Using LDA in SIESTA, candidates from 14 crystals of space group P-6m2 are calculated one after the other until one has a degree of spin polarisation near the Fermi level within 3.0 % of 71.9 %. Before these calculations, all crystal structures had been relaxed with PBE.

Known mean atomic mass for all candidates:

| candidate | mean atomic mass (u) |
|---|---|
| Co2PdPtGe2 | 94.1 |
| Y2MnCrO6 | 38.1 |
| Co2PdIrGe2 | 93.6 |
| Mn2In2N3Cl3 | 48.8 |
| Co5Pd | 66.8 |
| Co4WMo3 | 88.4 |
| BaSrV2O6 | 42.3 |
| Al5Co3Rh2 | 51.8 |
| Co2PdRuGe2 | 78.4 |
| MgCo4Ge | 55.4 |
| Al5Co3Ni2 | 42.9 |
| AlCo4Si | 48.5 |
| Sc2Mn2N3Cl3 | 34.8 |
| Al5Co3Ir2 | 69.6 |

Guiding the choice: in earlier results for crystals of space group P-6m2, those with a higher mean atomic mass mostly had a lower degree of spin polarisation near the Fermi level.

The search starts with Al5Co3Rh2, whose degree of spin polarisation near the Fermi level comes out at 12.6 %. Too low. Next is Sc2Mn2N3Cl3, which has a lower mean atomic mass (34.8 u), giving 70.7 %. Close enough to 71.9 %. This crystal is the one, found after two runs.